Selecting from crystals of space group P3m1 by minimum optical phonon frequency

Among 12 crystals of space group P3m1, we look for one with a minimum optical phonon frequency of 38.1 cm⁻¹, within 4.0 cm⁻¹. The minimum optical phonon frequency is calculated with PBEsol using GPAW 26.7.0, for one candidate after another.

For each candidate, the bulk modulus is known from earlier calculations:

| candidate | bulk modulus (GPa) |
|---|---|
| ZnSnAsP | 62.2 |
| VSiC2 | 215.6 |
| CaMgTe2 | 30.1 |
| CdHg2Te2Se | 44.4 |
| Mg3Zn3Se2S4 | 63.0 |
| SrAlSnH | 44.4 |
| ZnPbAsP | 56.6 |
| TaSi3C4 | 216.1 |
| TaNbMo | 217.3 |
| TiAl2Cu | 106.4 |
| MgZnHgS3 | 63.6 |
| Cd2HgTe2S | 46.0 |

The choice is guided by earlier results for crystals of space group P3m1. In these, a higher bulk modulus mostly comes with a higher minimum optical phonon frequency. First we calculate ZnSnAsP and obtain 48.1 cm⁻¹. Too high. CdHg2Te2Se, with a lower bulk modulus of 44.4 GPa, comes next. It yields 21.4 cm⁻¹. Joining the last two results with a straight line points to a bulk modulus near 55.5 GPa. The closest remaining candidate is ZnPbAsP, at 56.6 GPa, which yields 34.3 cm⁻¹. This crystal therefore meets the target, and the search stops after three runs.